**Matching a target electron affinity within a set of films that contain aluminium**

In this example we have 14 films that contain aluminium and want to find one whose electron affinity is 2.139 eV, within 0.040 eV. The electron affinity is calculated for one candidate at a time, using HSE06@PBE in GPAW. It is important to know that the atomic positions and cell shapes came from an earlier relaxation with PBE. The table below lists the band gap of all candidates, taken from calculations done earlier.

```
candidate	crystal structure	film	band gap (eV)
AlGa2AsP2(11-20)	P3m1	4.0 Å	2.652
LiAlO2(11-20)	R-3m	5.7 Å	5.168
AlGaSbAs(11-20)	R3m	8.4 Å	1.422
Al2Ga2InAs5(010)	Cm	8.2 Å	1.783
AlGaIn2N4(11-20)	P3m1	5.1 Å	1.545
AlInAsP(11-20)	R3m	8.2 Å	1.982
AlInP2(11-20)	R3m	4.0 Å	2.804
AlGa4As5(010)	Cm	8.2 Å	1.677
Al2GaAsP2(010)	Imm2	11.8 Å	1.761
AlAgO2(11-20)	R-3m	5.8 Å	2.756
Al2Ga2PN3(110)	Fmm2	4.8 Å	1.808
Li3Al2GaO6(10-10)	P31m	4.6 Å	3.899
Al3AsP2(100)	I-4m2	5.9 Å	1.026
GaAlAs2(100)	P-4m2	14.3 Å	1.508
```

Earlier work on films that contain aluminium shows a trend that helps here, since a larger band gap tends to come with a smaller electron affinity. Following this trend, we can pick the next candidate more sensibly.

1. To get started, we calculate AlInAsP(11-20) and obtain 3.682 eV.
2. The result is too high. Following our rule, we turn to LiAlO2(11-20), which has a larger band gap of 5.168 eV, and obtain 2.166 eV.

With this result we have found the crystal we were after, and no further calculations are needed. In total, the search for 2.139 eV took two runs.